This search looks for a density of states near the Fermi level of 0.85 states/eV per atom, within 0.02 states/eV per atom, among 11 films that contain titanium. Each candidate is calculated in turn, using PW91 in SIESTA 5.4.2. Earlier calculations provide the mean nearest-neighbour distance for all candidates, as listed here.

```json
[
  {"candidate": "Ti2Si2GeSn(010)", "crystal structure": "–", "film": "8 Å, Sn at the surface", "mean nearest-neighbour distance (Å)": 2.5621},
  {"candidate": "TiPdSi2(010)", "crystal structure": "Pmn2_1", "film": "11.8 Å", "mean nearest-neighbour distance (Å)": 2.5205},
  {"candidate": "TiCu(100)", "crystal structure": "P4/nmm", "film": "9.4 Å", "mean nearest-neighbour distance (Å)": 2.5693},
  {"candidate": "Ti2TaSi2Ge(010)", "crystal structure": "–", "film": "8 Å, Ta at the surface", "mean nearest-neighbour distance (Å)": 2.5218},
  {"candidate": "TiSiGe(010)", "crystal structure": "–", "film": "8 Å, Ge at the surface", "mean nearest-neighbour distance (Å)": 2.5321},
  {"candidate": "Ti2Si2GeC(010)", "crystal structure": "–", "film": "8 Å, C at the surface", "mean nearest-neighbour distance (Å)": 2.3534},
  {"candidate": "Ti2CN(110)", "crystal structure": "P4/mmm", "film": "8.5 Å", "mean nearest-neighbour distance (Å)": 2.0826},
  {"candidate": "Ti4PdSi(11-20)", "crystal structure": "P-6m2", "film": "4.5 Å", "mean nearest-neighbour distance (Å)": 2.6120},
  {"candidate": "HfTiN(100)", "crystal structure": "Pmn2_1", "film": "4.7 Å", "mean nearest-neighbour distance (Å)": 2.0296},
  {"candidate": "TiGaN2(001)", "crystal structure": "–", "film": "8 Å, Ti at the surface", "mean nearest-neighbour distance (Å)": 2.1124},
  {"candidate": "TiW4(001)", "crystal structure": "C2/m", "film": "8.2 Å", "mean nearest-neighbour distance (Å)": 2.6145}
]
```

The search relies on a rule for films that contain titanium. From earlier results, those with a larger mean nearest-neighbour distance mostly show a higher density of states near the Fermi level.

First candidate: TiGaN2(001). Result: 0.41 states/eV per atom. This is too low. So a crystal with a larger mean nearest-neighbour distance is next: Ti2Si2GeC(010), with 2.3534 Å. It gives 0.49 states/eV per atom. Too low. We pick a candidate with a larger mean nearest-neighbour distance, TiSiGe(010) (2.5321 Å). The result is 0.58 states/eV per atom. Below the target, so we move to a larger mean nearest-neighbour distance. TiW4(001) has 2.6145 Å and gives 0.97 states/eV per atom. A straight line through the last two results puts the target at a mean nearest-neighbour distance of about 2.5891 Å. Among those left, TiCu(100) comes nearest (2.5693 Å). It gives 0.85 states/eV per atom. This is the crystal the search looked for.